The pressure needed for a chosen lattice parameter b in TaNbCo5Ru (Pmm2)

The question is at which pressure the lattice parameter b of TaNbCo5Ru (Pmm2) reaches 3.649 Å, within 0.002 Å. We answer it with r2SCAN calculations in VASP. Only 0, 2.5, 5 and 7.5 GPa are possible settings for a run here.

Starting from 0 GPa, we obtain 3.661 Å. The value so far is too high. Since pressure usually shortens the lattice parameters, the next setting to try is 5 GPa, and it gives 3.638 Å. A linear estimate through the last two runs points to about 2.6 GPa. We run the nearest setting, 2.5 GPa, and obtain 3.649 Å. That lands within the tolerance around the target 3.649 Å, and we stop.